This search looks for the biaxial strain in the (001) plane that gives Sn (I4_1/amd) a mean nearest-neighbour distance of 3.0623 Å ± 0.0030 Å. The runs are made with WC in SIESTA. Runs are possible only at 0, +0.8, +1.6 and +2.4 %.

The first run, at 0 %, gives 3.0422 Å.

So far the value is too low. It is known that stretching a crystal usually moves its atoms apart. This points to +1.6 % as the next setting. The result is 3.0847 Å.

A straight line through the last two runs reaches the target near +0.76 %. The nearest available setting is +0.8 %, which gives 3.0634 Å.

This is within the tolerance. The search ends.